For GaIn3O6 (R3), the biaxial strain in the (0001) plane is varied until the band gap equals 1.971 eV within 0.020 eV. Each run uses r2SCAN+D3(BJ) in the unnamed code. Runs are possible only at the following settings: -1.2, 0, +1.2 and +2.4 %.

A first calculation at +2.4 % gives 1.786 eV.

The first run used the outermost setting and gave a value that is too low. Only settings on one side remain, so the next run uses 0 %. It gives 2.106 eV.

A straight line through the two latest results gives about +1.0 %. The nearest setting that can be used is +1.2 %. It gives 1.958 eV.

This is within the tolerance of the target, and the search stops after three runs.

The table below lists all runs described above in the order in which they were carried out.

| strain (%) | band gap (eV) |
|---|---|
| 2.4 | 1.786 |
| 0 | 2.106 |
| 1.2 | 1.958 |